**Finding the biaxial strain in the (001) plane at which LiYO2 (P2_1/c) has the desired minimum direct gap**

The question is at which biaxial strain in the (001) plane the minimum direct gap of LiYO2 (P2_1/c) reaches 7.712 eV, within 0.010 eV. I answered it with GLLB-SC calculations in GPAW. All geometries come from an earlier relaxation with PBE. We can run the calculations at -2.4, -1.2, 0, +1.2 and +2.4 % and at no other setting.

A first calculation at 0 % returns 7.647 eV. This falls short of the target. A second run at +2.4 % is needed to see which way to move, and it gives 7.501 eV.

From the last two runs, a linear estimate lands at about −1.1 %. At −1.2 %, the closest setting available, the result is 7.715 eV. With this result inside the tolerance, the search is complete after three runs.

All runs mentioned so far are collected below in the order they were run.

| strain (%) | minimum direct gap (eV) |
|---|---|
| 0 | 7.647 |
| 2.4 | 7.501 |
| −1.2 | 7.715 |